Among 12 crystals of space group P-1, which one has a density of 6.695 g/cm³ (within 0.100 g/cm³)? We compute candidates singly with SevenNet-l3i5 in SevenNet 0.13.0.

The candidates and their known mean atomic masses:

```json
[
  {"candidate": "V2HgP4O14", "mean atomic mass (u)": 31},
  {"candidate": "CsRbLu2Se4", "mean atomic mass (u)": 111},
  {"candidate": "Al2SiO5", "mean atomic mass (u)": 20},
  {"candidate": "V2CdP4O14", "mean atomic mass (u)": 27},
  {"candidate": "V2ZnP4O14", "mean atomic mass (u)": 25},
  {"candidate": "HfTi2VO8", "mean atomic mass (u)": 38},
  {"candidate": "YScIn2N4", "mean atomic mass (u)": 52},
  {"candidate": "ZrHfSn2O8", "mean atomic mass (u)": 53},
  {"candidate": "AgSnF6", "mean atomic mass (u)": 43},
  {"candidate": "ZrHfGe2O8", "mean atomic mass (u)": 45},
  {"candidate": "Cd2CoNiSb8", "mean atomic mass (u)": 110},
  {"candidate": "Gd4LuSc3O12", "mean atomic mass (u)": 57}
]
```

To choose candidates, we use a trend from earlier results: among crystals of space group P-1, a higher mean atomic mass mostly comes with a higher density.

The search begins with Cd2CoNiSb8 and obtains 7.379 g/cm³. Too high, so we turn to a lower mean atomic mass and pick Gd4LuSc3O12 (57 u). The result is 7.178 g/cm³. Since the value is too high, we choose ZrHfGe2O8, with a lower mean atomic mass of 45 u, and obtain 6.648 g/cm³. That matches the target 6.695 g/cm³ within the tolerance, and the search stops at this crystal after three runs.